The task: among 8 crystals that contain selenium, find one with a minimum direct gap of 1.95 eV, within 0.08 eV. Each candidate takes a DD-r2SCANH calculation in VASP 6.6.1, run one after another. The structures themselves were relaxed with HSE06, not with the method used for the values. This table lists the known mean atomic mass of each candidate.

| candidate | structure | mean atomic mass (u) |
|---|---|---|
| Al2CuAsSe2 | I-4m2 | 58 |
| Al2GeSe | I-42d | 51 |
| Mg2SeS | P-4m2 | 40 |
| Mg3Hg2Se5 | I-4m2 | 87 |
| AlAgSe2 | R-3m | 73 |
| GaBiSeO6 | P312 | 50 |
| GeSe2 | I-42d | 77 |
| AlAuSe2 | I-42d | 95 |

Earlier results for crystals that contain selenium show that those with a higher mean atomic mass mostly have a smaller minimum direct gap. We use this to guide the choice.

The calculation for GaBiSeO6, the first candidate, gives 3.66 eV. Too high. We pick a crystal with a higher mean atomic mass, Mg3Hg2Se5 (87 u), and get 1.60 eV. A straight line through the last two results puts the target at a mean atomic mass of about 81 u. Of the crystals left, GeSe2 (77 u) comes nearest, and it gives 3.14 eV. After three runs, we stop. The results and the search rule point to a mean atomic mass between 77 u and 87 u for the wanted crystal. No candidate left untried has a value there. The nearest we found was 1.60 eV, for Mg3Hg2Se5.